A crystal of specified longitudinal speed of sound from crystals that contain germanium

Which of 11 crystals that contain germanium has a longitudinal speed of sound of 5.49 km/s, within 0.04 km/s? The longitudinal speed of sound is calculated with PET-OMat-S in UPET 0.3.1, one candidate at a time.

The candidates, with their known mean atomic mass:

```json
[
  {"candidate": "NiPd3SiGe3", "structure": "Pm", "mean atomic mass (u)": 78.0},
  {"candidate": "Si5Ge6Sn", "structure": "P3m1", "mean atomic mass (u)": 57.9},
  {"candidate": "TaV2Ge6", "structure": "C222", "mean atomic mass (u)": 79.8},
  {"candidate": "NiRuGe2", "structure": "Pmc2_1", "mean atomic mass (u)": 76.3},
  {"candidate": "SiGe5C2", "structure": "P-42m", "mean atomic mass (u)": 51.9},
  {"candidate": "Li2ZnGe", "structure": "F-43m", "mean atomic mass (u)": 38.0},
  {"candidate": "ZrPtGe", "structure": "half-Heusler", "mean atomic mass (u)": 119.6},
  {"candidate": "Hf4Ni7Ge6", "structure": "Im-3m", "mean atomic mass (u)": 91.8},
  {"candidate": "TaGeC2", "structure": "R3m", "mean atomic mass (u)": 69.4},
  {"candidate": "Ca3GeN", "structure": "Pm-3m", "mean atomic mass (u)": 41.4},
  {"candidate": "HfWSi2Ge2", "structure": "C2", "mean atomic mass (u)": 94.0}
]
```

The choice is guided by earlier results for crystals that contain germanium: where the mean atomic mass is higher, the longitudinal speed of sound is mostly lower. For HfWSi2Ge2, the first candidate, the longitudinal speed of sound is 5.34 km/s. The result is too low, so TaV2Ge6 follows, with a lower mean atomic mass of 79.8 u. It yields 5.49 km/s. This crystal meets the target 5.49 km/s within the tolerance and ends the search after two runs.